### On the choice of biaxial strain in the (001) plane for a specified mean nearest-neighbour distance in Al2Pt (I4/mmm)

The question is at which biaxial strain in the (001) plane the mean nearest-neighbour distance of Al2Pt (I4/mmm) reaches 2.600 Å, within 0.003 Å. It is answered by calculations with PET-OMat-S in UPET. At settings other than -3, -2, -1 and 0 %, no runs could be done.

A first run is made at 0 %. It gives 2.579 Å. The value from the first run is too low, and that run used the extreme setting. Accordingly, the search continues on the one remaining side with −1 %, which gives 2.593 Å. The change was in the right direction but insufficient, so the setting is moved further to −3 %. This gives 2.622 Å. The target lies between the results at −3 % and −1 %. The next run is therefore at −2 %, between the two, and gives 2.610 Å. The settings −2 % and −1 % are adjacent, and the target of 2.600 Å lies between their results, but neither result falls within the tolerance. The closer of the two is −1 %, with 2.593 Å. Linear interpolation between them reaches the target at about −1.4 %.